Which of the crystals of three elements reaches a wanted minimum direct gap

Using PBEsol+D3(BJ) in GPAW, I calculate the minimum direct gap of 9 crystals of three elements one at a time until one gives 0.87 eV within 0.10 eV. All structures come from an earlier relaxation with r2SCAN.

The table gives the known mean atomic mass of each candidate.

| candidate | structure | mean atomic mass (u) |
|---|---|---|
| Be2TeSe | I-42d | 56 |
| ZnGe2O3 | C2/m | 43 |
| Al2SbAs | Pmn2_1 | 63 |
| Cu2SiSe3 | Cc | 65 |
| Mg6Sb3As | R-3m | 59 |
| ZnCdTe2 | Cm | 108 |
| MgHg2S3 | P3m1 | 87 |
| KIF4 | I4/mcm | 40 |
| Ga5InN6 | P3m1 | 46 |

Among crystals of three elements, those with a higher mean atomic mass have mostly shown a smaller minimum direct gap in earlier results. I relied on this when selecting candidates.

Starting with MgHg2S3, I obtain a minimum direct gap of 0.18 eV. Since the value is below the target, I choose Cu2SiSe3, whose mean atomic mass is lower at 65 u. Its result is 0.32 eV. That is too low, so I take a crystal with a lower mean atomic mass next: Be2TeSe, with 56 u. It gives 3.61 eV. The last two results, joined by a straight line, suggest a mean atomic mass of about 63 u. I take Al2SbAs (63 u) as the nearest candidate left and get 0.88 eV. This crystal meets the target of 0.87 eV, which ends the search.